### Which biaxial strain in the (001) plane puts the volume per atom of SiGe7 (Cmm2) where we want it

At what biaxial strain in the (001) plane does SiGe7 (Cmm2) reach a volume per atom of 22.785 Å³, to within 0.050 Å³? Calculations with r2SCAN in VASP can settle this. Only the following settings are available for the runs: -1, 0, +1 and +2 %.

The run at 0 % is the starting point, and it yields 22.392 Å³. At this point the result is too low. The physics helps here: stretching a crystal usually gives it more volume. So +2 % is the sensible next step, and it returns 23.141 Å³. From the last two results, a straight line hits the target at roughly +1.0 %. The nearest setting, +1 %, gives 22.769 Å³. The result is within the tolerance around the target, which ends the search after three runs.

All of the runs discussed so far, in the sequence they were performed:

| strain (%) | volume per atom (Å³) |
|---|---|
| 0 | 22.392 |
| 2 | 23.141 |
| 1 | 22.769 |